**Choosing the share of Se replaced by S that gives PtSnSe4 (single layer) a target film height**

The share of Se replaced by S is varied until the film height of PtSnSe4 (single layer) lies within 0.004 Å of 2.810 Å. The film height is obtained with r2SCAN in VASP 6.6.1. Only the settings 0, 25, 50, 75 and 100 % are available for calculation.

The search starts at 25 %, which gives 2.891 Å.

Too high a value results. A second run at 75 % is made to find the direction and gives 2.809 Å.

The target is met within the tolerance. The search ends with this run.

Exactly 2.810 Å corresponds to about 74.4 % when interpolated between the runs.